Let me now determine at which pressure the volume per atom of K4NaCl5 (I4/m) equals 25.8 Å³ to within 0.3 Å³. I calculate it with PBE, running Quantum ESPRESSO. Keep in mind that the only settings I am able to compute are 0, 2, 4 and 8 GPa.

To start, I take 2 GPa and get 27.7 Å³. The current result is too high. I use the fact that pressure lowers the volume per atom, so 8 GPa is the natural next step. It gives 23.6 Å³. If the value changed linearly, the target would be reached at about 4.8 GPa. The closest available setting is 4 GPa. It gives 26.0 Å³. This is near enough to 25.8 Å³, and the search is finished.

I collect every run from the steps above in the following table, in the order in which they were made.

| pressure (GPa) | volume per atom (Å³) |
|---|---|
| 2 | 27.7 |
| 8 | 23.6 |
| 4 | 26.0 |